Matching a desired maximum atomic spin moment among crystals that contain chromium

Among 9 crystals that contain chromium, the search looks for one whose maximum atomic spin moment comes to 2.865 μB, give or take 0.020 μB, calculating candidates one by one with r2SCAN in VASP. What earlier calculations tell us about the mean nearest-neighbour distance of the candidates is summarised in this table.

```
candidate            mean nearest-neighbour distance (Å)
Cr3NiBi4 (P-3m1)                                  2.8070
Cr3NiAs4 (P-3m1)                                  2.5211
CrSb (NiAs type)                                  2.7680
CrF3 (R-3c)                                       1.9134
Ti2Cr2CuAgS8 (Imm2)                               2.3584
LaCrTeO6 (P312)                                   1.9934
Hf3CrN4 (Pm-3m)                                   2.2323
ZrCr2CN2 (I4mm)                                   2.0748
MgCr4CoO8 (F-43m)                                 1.9783
```

Past results for crystals that contain chromium suggest that a larger mean nearest-neighbour distance mostly comes with a larger maximum atomic spin moment. The search leans on that tendency when picking candidates.

To start with, Cr3NiBi4 is calculated and gives 3.703 μB.

The value lies above the target. A smaller mean nearest-neighbour distance is needed, and CrF3, with 1.9134 Å, gives 2.863 μB.

This is within the tolerance of the target value, so this crystal is the answer.